Finding the biaxial strain in the (001) plane that gives CoNiAu2Sn4 (C2/m) a chosen density

This section looks for the biaxial strain in the (001) plane that gives CoNiAu2Sn4 (C2/m) a density of 10.659 g/cm³, allowing a tolerance of 0.020 g/cm³. The calculations were carried out with r2SCAN in VASP. It should be said that runs could only be carried out at -4.5, -3, -1.5 and 0 %, and no intermediate settings were considered.

The search began with a run at 0 %, giving 10.537 g/cm³.

It is known that stretching a crystal usually lowers its density. As the result up to this point was too low, this pointed towards -1.5 %, which gave 10.667 g/cm³. The result is within the tolerance of the target, so the search finished after two runs.